At which biaxial strain in the (100) plane does Al2Ga2AsP3 (Pm) have a volume per atom of 22.1 Å³, within 0.1 Å³? To find out, we run PBEsol calculations in VASP 6.6.1 at several settings. Calculations are available only at 0, +1.2, +2.4 and +3.6 %, so the answer has to be chosen from among these settings.

A first calculation at 0 % yields 20.9 Å³. We know that stretching a crystal usually gives it more volume. With the value so far too low, this tells us to continue with +2.4 %, and that run yields 21.7 Å³. Drawing a straight line through the last two results, we expect the target near +3.6 %. We therefore run at +3.6 %, the closest available setting, and obtain 22.0 Å³. That is close enough to the target, and the search is complete after three runs.